Using PBE+D3(BJ) in VASP, we calculate the band gap of 9 crystals that contain zinc one at a time until one reaches 1.08 eV, within 0.07 eV. All structures here are relaxed beforehand with LDA.

We already know the mean atomic mass of every candidate, as the table shows.

```
candidate  structure  mean atomic mass (u)
CaZnO2         P-4m2                  34.4
MgZnO2         P-4m2                  30.4
Mg2ZnCdO4       P3m1                  36.3
Zn3SnO4         C2/m                  47.4
LiZn           Fd-3m                  36.2
MgZn3O4         C2/m                  35.6
ZnSnO2         P-4m2                  54.0
ZnCuO2         P-4m2                  40.2
ZnCdO2         P-4m2                  52.4
```

Earlier results on crystals that contain zinc point to a trend: where the mean atomic mass is higher, the band gap is mostly smaller. This trend guides the choice.

First we calculate CaZnO2, which gives a band gap of 1.85 eV. That is too high, so we turn to a crystal with a higher mean atomic mass: ZnCuO2, with 40.2 u. It gives 0.00 eV. A linear estimate from the last two results points to a mean atomic mass of about 36.8 u. We take Mg2ZnCdO4, at 36.3 u the closest remaining candidate, and obtain 1.06 eV. The result lies within the tolerance of the target, which makes this the crystal we seek.